### Pressure as a control on the density of GeSiC2 (P-6m2)

This section traces a search for the pressure at which the density of GeSiC2 (P-6m2) equals 3.67 g/cm³, within 0.03 g/cm³, based on PBE+D3(BJ) calculations performed in Quantum ESPRESSO. Calculations are available only at the following settings: 0, 2, 4 and 8 GPa.

Starting at 0 GPa, the result is 3.49 g/cm³. The current value is too low, and the physics offers a clear guide here: pressure raises the density. Following this, the search turns to 4 GPa, where the value is 3.81 g/cm³. A linear estimate from the last two results places the target near 2.2 GPa. We therefore run at 2 GPa, the closest available setting, and obtain 3.67 g/cm³. That result is close enough to the target, so no further runs are needed. In total the search took three runs.